Finding a crystal with a given density among crystals that contain sulfur

Among 11 crystals that contain sulfur, we look for a density of 5.21 g/cm³ with a tolerance of 0.09 g/cm³. The density of each candidate is calculated with rVV10 in the unnamed code, one at a time.

We already know the mean atomic mass of each candidate. These values are listed here.

```
candidate     structure  mean atomic mass (u)
ZrVTe2S2          P-6m2                  76.9
Ti2MoSe2S4         P3m1                  53.1
ZrPtS4             C2/m                  69.1
PbS              P4/nmm                 119.6
WMoTe3S            C2/m                 115.8
Ge4Te2SeS            Pm                  82.1
Pt3SnS8           P-3m1                  80.0
PdS2               Pa-3                  56.8
Sn2TeSeS2          P3m1                  84.7
Nb2WTe2Se2S2       P3m1                  94.1
Cd2SeS             Amm2                  84.0
```

Among crystals that contain sulfur, a higher mean atomic mass mostly goes with a higher density, as earlier results show. We use this to choose among the candidates. We start with PbS, which gives 7.36 g/cm³. To lower the result, we choose a lower mean atomic mass. The candidate ZrVTe2S2 (76.9 u) gives 5.56 g/cm³. Linear estimate from the last two results: mean atomic mass about 68.6 u. The nearest remaining candidate, ZrPtS4 at 69.1 u, gives 5.36 g/cm³. From the last two results, a straight line points to a mean atomic mass near 63.2 u. PdS2 is nearest among those left, with 56.8 u, and gives 5.20 g/cm³. No further crystals need to be checked, because this result is within the tolerance. This crystal is the one that was looked for.